### Finding the biaxial strain in the (001) plane that gives SiGeO4 (C2) a chosen band gap

The aim is to find the biaxial strain in the (001) plane at which the band gap of SiGeO4 (C2) reaches 4.46 eV, within 0.01 eV. Calculations with PBEsol in VASP 6.6.1 are used to answer this. The choice is limited to -1, -0.5, 0, +0.5 and +1 %, because runs were possible only at these settings.

At 0 %, the first calculation gives 4.41 eV.

Because the value is too low and one run gives no direction, a second calculation is done at −1 %. The result is 4.46 eV. The result lies close enough to 4.46 eV to count as a match, and the search stopped here.